Task: find the biaxial strain in the (010) plane at which the Fermi velocity of Zr2HfCr (Pmmm) reaches 3.297 ×10⁵ m/s, within 0.004 ×10⁵ m/s. Each run calculates the Fermi velocity with PBEsol in GPAW. Only the settings -3, -2, -1 and 0 % are available for runs.

The search starts at −3 % with a result of 3.320 ×10⁵ m/s.

The value from the first run, made at an end of the range, is too high. The settings left all lie on one side. The next run uses −1 % and yields 3.288 ×10⁵ m/s.

The last two runs give a linear estimate of about −1.6 %, so the next run is at −2 %, the nearest available setting. It gives 3.309 ×10⁵ m/s.

The results for −2 % and −1 % bracket 3.297 ×10⁵ m/s, and no setting lies between them. Both miss the tolerance. −1 % is the closer, at 3.288 ×10⁵ m/s. A straight line through the two results crosses the target at about −1.4 %.

All runs from the steps above are collected here in the order of execution.

\begin{tabular}{lr}
\hline
strain (\%) & mean Fermi velocity (×10⁵ m/s) \\
\hline
-3 & 3.320 \\
-1 & 3.288 \\
-2 & 3.309 \\
\hline
\end{tabular}